Screening crystals that contain zirconium for a target band gap

Among 10 crystals that contain zirconium, the search looks for one whose band gap comes to 3.162 eV, give or take 0.100 eV, calculating candidates one by one with LDA in Quantum ESPRESSO. All values refer to crystal structures that were relaxed beforehand with HSE06. The mean atomic mass of all candidates is already available and is shown below.

| candidate | structure | mean atomic mass (u) |
|---|---|---|
| ZrAl2PbO6 | R32 | 44.8 |
| ZrSnS4 | P-4m2 | 56.4 |
| ZrSnO4 | I4_1/a | 45.7 |
| ZrO2 | P4_2/nmc | 41.1 |
| ZrSn3O8 | I-42m | 47.9 |
| Zr3SnO8 | I-42m | 43.4 |
| BaZrAl2O6 | R32 | 37.9 |
| ZrGeO4 | I4_1/a | 38.0 |
| Zr2HfSiC4 | P3m1 | 54.6 |
| ScZrTaO6 | P4_2nm | 45.9 |

The choice is guided by a trend seen in earlier results for crystals that contain zirconium: those with a higher mean atomic mass mostly have a smaller band gap.

The search starts with ZrGeO4, which gives 3.936 eV. Since the value is above the target, the search moves to a crystal with a higher mean atomic mass, namely ZrO2 (41.1 u), which gives 3.977 eV. ZrO2 breaks the rule of thumb by moving away from the target, so more than the mean atomic mass must be at work. The search continues nonetheless. Being too high, the result points towards a higher mean atomic mass, so ZrSnO4 is tried next. Its mean atomic mass is 45.7 u, and it yields 3.307 eV. Following a straight line through the last two points leads to a mean atomic mass of about 46.7 u. The best match left is ScZrTaO6, with 45.9 u, and the calculation returns 3.259 eV. This result is close enough to the target of 3.162 eV, which makes this crystal the one sought.